Using the unnamed code with r2SCAN+D4, the band gap was computed candidate by candidate to find which of 11 crystals that contain gallium comes to 0.439 eV within 0.090 eV.

For reference, the table below lists the volume per atom of all candidates, taken from earlier calculations.

| candidate | structure | volume per atom (Å³) |
|---|---|---|
| Al5Ga3As4N4 | Cm | 16.46 |
| GaInS2 | P6_3mc | 24.05 |
| AlGaBi2 | I-42d | 31.78 |
| GaN | zinc blende | 11.26 |
| AlGaCu2S4 | I-4 | 18.25 |
| Ga3InAs4 | P-43m | 23.84 |
| Ga2AgAsSe2 | I-4m2 | 23.90 |
| AlGa2Cd3Bi3Te3 | Cm | 33.20 |
| InGaZnO4 | Imma | 11.41 |
| GaN | P6_3/mmc | 11.07 |
| NaGaO2 | P3m1 | 13.03 |

Among crystals that contain gallium, a larger volume per atom has mostly gone with a smaller band gap in earlier results, and the choice of candidates follows this trend.

The first candidate is Ga3InAs4, with a calculated band gap of 0.640 eV. Too high. A crystal with a larger volume per atom is chosen, Ga2AgAsSe2 (23.90 Å³), and gives 0.399 eV. Because this result lies within the tolerance, this crystal is the one sought, identified after two runs.